# Matching a wanted transverse speed of sound within crystals that contain lead

The question here is which of 12 crystals that contain lead has a transverse speed of sound of 2.917 km/s, within 0.080 km/s. We calculate the transverse speed of sound for one candidate at a time, using PBEsol in SIESTA. Earlier calculations provide the mean nearest-neighbour distance of every candidate, as summarized in the following table.

| candidate | structure | mean nearest-neighbour distance (Å) |
|---|---|---|
| Pb2TeS | P4/mmm | 3.1195 |
| Li2TlPb | Heusler | 3.0075 |
| ZnNi2Pb | Heusler | 2.6438 |
| SnPbSO2 | P4/mmm | 2.3316 |
| Ba2TiPbO6 | Fm-3m | 2.1755 |
| SrPbO3 | cubic perovskite | 2.3091 |
| Pb4TeS3 | Pm-3m | 3.0479 |
| SnPb2Se3 | P-3m1 | 3.0411 |
| SrHf2PbO6 | Fm-3m | 2.2240 |
| TlPb | R-3m | 3.4725 |
| K4PbP2 | R-3m | 3.0426 |
| ZnPdPb2O6 | R3 | 2.0808 |

In crystals that contain lead, as earlier results show, the transverse speed of sound mostly decreases as the mean nearest-neighbour distance becomes larger. This served as our guide in the search.

We start with TlPb, which gives 0.802 km/s.

Too low, so we move to a smaller mean nearest-neighbour distance. The candidate SrHf2PbO6 has 2.2240 Å and gives 3.374 km/s.

A straight-line estimate through the latest two results gives a mean nearest-neighbour distance of about 2.4458 Å. Of the candidates not yet calculated, SnPbSO2 lies nearest, at 2.3316 Å, and yields 2.768 km/s.

A linear estimate from the last two results gives a mean nearest-neighbour distance of about 2.3051 Å. The closest remaining candidate is SrPbO3, at 2.3091 Å. It gives 2.891 km/s.

Since this crystal meets the target, we stop here.